The question here is which of 10 films with (11-20) faces has an ionisation energy of 7.1 eV, within 0.1 eV. We calculate the ionisation energy one candidate at a time with PBE in VASP. These calculations use structures that were relaxed with a different method, PBEsol. From earlier calculations, we already know the band gap of each candidate:

```
candidate,crystal structure,film,band gap (eV)
B2PN(11-20),P3m1,8.6 Å,0.78
Pb2SeS(11-20),R-3m,8.5 Å,1.18
LiNbO3(11-20),R3c,7.7 Å,2.86
ZnCdTeSe(11-20),P3m1,4.3 Å,2.41
SiC(11-20),wurtzite,"9.2 Å, H-capped",2.85
ScAlN2(11-20),P3m1,10.0 Å,2.19
SrAl2Si2(11-20),P-3m1,4.2 Å,0.69
GaInAs2(11-20),R3m,10.4 Å,0.79
Al2B3SbN6(11-20),–,"8 Å, Sb at the surface",2.56
Si3Ge(11-20),P3m1,"7.7 Å, H-capped",1.68
```

Among films with (11-20) faces, earlier results show that a larger band gap mostly comes with a higher ionisation energy. This guides which candidate we try next.

First up is B2PN(11-20), with an ionisation energy of 4.7 eV.

With the value below the target, LiNbO3(11-20) is tried next for its larger band gap of 2.86 eV. The result is 7.1 eV.

This result is close enough to 7.1 eV, which makes it the crystal we were after.